Target: a mean nearest-neighbour distance of 2.076 Å, within 0.001 Å, for Ga2PN (P3m1). Setting varied: strain along [0001] under uniaxial stress. Method: r2SCAN in VASP 6.6.1. Only the settings -1.2, 0, +1.2 and +2.4 % can be computed.

The first run, at 0 %, gives 2.070 Å. The current value is too low, and stretching a crystal usually moves its atoms apart. This points to +1.2 % as the next setting. It gives 2.076 Å. The result lies close enough to 2.076 Å, within the tolerance, and the search is complete.